The aim is to find, among 12 crystals of space group I4/mmm, one with an effective hole mass of 0.81 mₑ to within 0.05 mₑ. I compute the effective hole mass for one candidate at a time using PBEsol in VASP 6.6.1.

The minimum direct gap of each candidate is known from earlier calculations and is listed in the table below.

| candidate | minimum direct gap (eV) |
|---|---|
| Ca5Te4O | 1.0 |
| Li3IBr2 | 4.5 |
| Lu2InN3 | 0.8 |
| Ba3La2S6 | 2.2 |
| Bi2SeO2 | 1.4 |
| K5Ba2Sb3 | 0.6 |
| Pb5Te4Se | 0.4 |
| Cs5Sr2Sb3 | 0.4 |
| Li2La2Ti3O10 | 2.2 |
| Ta2PbBi2O9 | 2.7 |
| Ca2HfO4 | 3.8 |
| NaCuO | 1.4 |

Earlier results for crystals of space group I4/mmm show that those with a larger minimum direct gap mostly have a larger effective hole mass. I use this trend to guide the choice of the next candidate. The first candidate is Cs5Sr2Sb3, for which I obtain 0.59 mₑ. Since the value is too low, the next candidate should have a larger minimum direct gap. I take K5Ba2Sb3 (0.6 eV), which yields 0.54 mₑ. The result for K5Ba2Sb3 moved away from the target, against the rule of thumb, so the minimum direct gap is not all that matters. With the result below the target, I move to Ca5Te4O, whose minimum direct gap of 1.0 eV is larger. The calculation gives 0.32 mₑ. With Ca5Te4O, the value moved away from the target. Evidently the minimum direct gap is not the only factor at play. With the result below the target, I move to Bi2SeO2, whose minimum direct gap of 1.4 eV is larger. The calculation gives 0.47 mₑ. The result falls short of the target. I therefore choose Ba3La2S6, whose minimum direct gap is larger at 2.2 eV, and obtain 0.71 mₑ. A linear estimate from the last two points gives a minimum direct gap of about 2.5 eV. I therefore calculate Ta2PbBi2O9, with 2.7 eV the closest remaining, and get 0.84 mₑ. I therefore take this crystal as the one I was looking for, since its result meets the target within the tolerance. In total I made six runs.